We look among 9 crystals that contain indium for a Debye temperature of 597.03 K within 10.00 K, calculating one candidate after another with PET-MAD-S 1.6 in UPET. The table lists the mean nearest-neighbour distance of every candidate, as known from earlier calculations.

```
candidate	structure	mean nearest-neighbour distance (Å)
YAl2InN4	P3m1	1.9650
Y2ScAl2In3N8	Pm	2.2430
Al4GaInN6	Pm	1.9103
In4As2PN	R3m	2.4373
Li2In2SeS3	C2	2.4622
AlGa6InSb6As2	Imm2	2.5941
Ga2In2N3F3	R3	1.9775
InCu4Sn	F-43m	2.6552
Al2Ga2InP5	R3m	2.3790
```

For crystals that contain indium, earlier results link a larger mean nearest-neighbour distance mostly to a lower Debye temperature. The next candidate is picked accordingly. In4As2PN comes first and yields 259.59 K. Too low. Next is Al4GaInN6, whose mean nearest-neighbour distance is smaller (1.9103 Å). Result: 723.67 K. A straight line through the last two results puts the target at a mean nearest-neighbour distance of about 2.0541 Å. Nearest among those left is Ga2In2N3F3 (1.9775 Å), which gives 396.86 K. Linear estimate from the last two results: mean nearest-neighbour distance about 1.9363 Å. Closest remaining: YAl2InN4 at 1.9650 Å, result 416.82 K. No remaining candidate lies in the required mean nearest-neighbour distance window of 1.9103 Å to 1.9650 Å, which follows from the results and the rule that guided the search. The search therefore stops here, after four runs. Closest was Al4GaInN6, at 723.67 K.